**Matching the mean nearest-neighbour distance of Sc (hcp) to a target value through the biaxial strain in the (10-10) plane**

For Sc (hcp), the biaxial strain in the (10-10) plane giving a mean nearest-neighbour distance of 3.22 Å (within 0.01 Å) is determined by a series of PBEsol runs in the unnamed code. Calculations are available for 0, +0.75, +1.5 and +2.25 % only.

A first run at +0.75 % gives 3.18 Å. It is known that stretching a crystal usually moves its atoms apart. As the current value is too low, +1.5 % is run next and gives 3.20 Å. From the last two runs, a straight line suggests about +2.25 %. The closest setting available is +2.25 %, which yields 3.22 Å. This result lies within the tolerance, so no further runs are made.

The table below gives every run in the order performed.

| strain (%) | mean nearest-neighbour distance (Å) |
|---|---|
| 0.75 | 3.18 |
| 1.5 | 3.20 |
| 2.25 | 3.22 |